**Searching crystals of space group P3m1 for a wanted density**

Which of 10 crystals of space group P3m1 has a density of 3.1 g/cm³, within 0.2 g/cm³? We calculate the density with rev-vdW-DF2 in VASP, one candidate at a time.

The table below lists the mean atomic mass of each candidate, which is already known.

| candidate | mean atomic mass (u) |
|---|---|
| Sc2AlB3N6 | 19.4 |
| HfNbMoSe6 | 93.5 |
| SiPbCO | 65.8 |
| Sn2TeSe2S | 92.5 |
| W4Te3Se5 | 126.1 |
| TiNbSeS3 | 52.7 |
| WMoTe3Se | 123.6 |
| Hf4Te4SeS3 | 116.6 |
| Pt5Te3Se6S | 124.3 |
| VGe2SbS5 | 53.1 |

Among crystals of space group P3m1, a higher mean atomic mass usually goes with a higher density, according to earlier results. This helps us decide which candidate to try next.

We begin with W4Te3Se5, which gives 9.3 g/cm³. The value lies above the target, so we turn to Sc2AlB3N6, whose mean atomic mass of 19.4 u is lower. It comes out at 3.0 g/cm³. This is the crystal that meets the target, found after two runs.